We look for the biaxial strain in the (10-10) plane that brings the density of AlN (wurtzite) to 3.23 g/cm³. A deviation of 0.01 g/cm³ is allowed. The method is PBE, in VASP 6.6.1. The available settings are -1, -0.5, 0, +0.5 and +1 %, and no others.

The calculation at 0 % comes first. It gives 3.20 g/cm³. The value so far is too low. We know that stretching a crystal usually lowers its density. So the next setting is -1 %. It gives 3.25 g/cm³.

From the last two runs, a straight line puts the target at about -0.60 %. The nearest setting is -0.5 %. There we get 3.22 g/cm³. This meets the target 3.23 g/cm³. No further runs are needed.